**Finding the pressure that gives ScTaPb2O6 (P4/mmm) a chosen minimum direct gap**

This section finds the pressure at which the minimum direct gap of ScTaPb2O6 (P4/mmm) comes to 1.803 eV, within 0.010 eV, using calculations with vdW-DF-cx in SIESTA. The crystal structures had been relaxed with r2SCAN before these calculations. Calculations are available only at 0, 4, 8 and 16 GPa.

The first run, at 0 GPa, gives 2.018 eV. At the first setting, which lies at the edge of the range, the value was too high. The search continues on the only side left, with 8 GPa, and the result is 1.907 eV. By a linear estimate from the last two runs, the target lies at about 15.5 GPa. The closest setting that can be used is 16 GPa, and it gives 1.806 eV. The target is reached within the tolerance, and the search finishes here.